Our question is at what biaxial strain in the (001) plane the mean nearest-neighbour distance of Ba2TiSnO6 (P4/mmm) reaches 2.1727 Å, allowing a tolerance of 0.0006 Å. To answer it, we run calculations with rigid-ion Morse in LAMMPS 22 Jul 2025. Only 0, +1, +2 and +3 % are available as settings for the runs, and any answer must be chosen from among them.

At +2 %, the starting point of the search, the result is 2.1810 Å. Because the current value is too high, we need to push it the other way. Here a basic physical fact helps: stretching a crystal usually moves its atoms apart. Following it, we choose 0 % and obtain 2.1726 Å. The result lies within the tolerance, which means the search is finished. Reaching 2.1727 Å took two runs.